### Finding the biaxial strain in the (0001) plane that gives InCuO2 (R-3m) a chosen volume per atom

The biaxial strain in the (0001) plane is adjusted until the volume per atom of InCuO2 (R-3m) lies within 0.020 Å³ of 13.668 Å³. Each run uses r2SCAN as implemented in the unnamed code. Each calculation must use one of the settings 0, +0.75, +1.5 and +2.25 %. Settings outside this list are not available.

The initial setting is +2.25 %. It gives 14.094 Å³. The last result was too high. The correction follows from the fact that stretching a crystal usually gives it more volume. The next run was made at +0.75 %. This gave 13.814 Å³. A straight line through the last two runs reaches the target at about -0.03 %. The nearest available setting is 0 %, which gives 13.671 Å³. This result lies within the tolerance, so the search ends here.